For NbWS4 (single layer), the question is which share of S replaced by Te brings the mean nearest-neighbour distance to 2.5583 Å, within 0.0200 Å. Runs with LDA in VASP settle it. Only a discrete set of settings can be examined here, namely 0, 25, 50, 75 and 100 %.

A first calculation at 50 % yields 2.5076 Å. That lies below the target, but from one point we cannot yet tell the direction. A second run at 100 % gives 2.7170 Å.

With the target between the values at 50 % and 100 %, the next step is 75 %, lying between these two. It yields 2.5697 Å. The target of 2.5583 Å is thus met within the tolerance, and the search ends. For completeness, interpolation between the runs gives about 70.4 % for exactly 2.5583 Å.